The question is which biaxial strain in the (001) plane gives NaBr (rock salt) a maximum zone-centre phonon frequency without LO shift of 152.6 cm⁻¹, within 1.0 cm⁻¹. It was answered by calculations with PW91 in VASP. Calculations are available only at the following settings: 0, +1.5, +3 and +4.5 %.

Starting from 0 %, the first result is 125.7 cm⁻¹. The first run sat at one end of the available settings and its value came out too low. That leaves only the settings on one side, so the next run uses +3 %, which gives 145.0 cm⁻¹.

From the last two runs, a linear estimate places the target at about +4.2 %. At +4.5 %, the closest available setting, the result is 153.2 cm⁻¹. That is close enough to the target of 152.6 cm⁻¹, and the search ends.

The table below lists every run described above, in the order in which they were made.

```
strain (%),"max. phonon at Γ, no LO shift (cm⁻¹)"
0,125.7
3,145.0
4.5,153.2
```